# Strain along [0001] under uniaxial stress needed to reach a target minimum direct gap in ScInN2 (P-6m2)

For ScInN2 (P-6m2), the question is which strain along [0001] under uniaxial stress gives a minimum direct gap of 0.535 eV, within 0.005 eV. Calculations with PBEsol, run in VASP, are used to answer it. Keep in mind that runs exist only for 0, +1.2, +2.4 and +3.6 %, so the answer must be one of these settings.

Run one is made at +3.6 %. It gives 0.497 eV. Run one used an extreme setting and fell short of the target. With only one direction left to try, +1.2 % came next and gave 0.569 eV. A straight line through the last two runs reaches the target at about +2.3 %. The nearest available setting is +2.4 %, which gives 0.534 eV. This meets the target within the tolerance, and the search stops after three runs.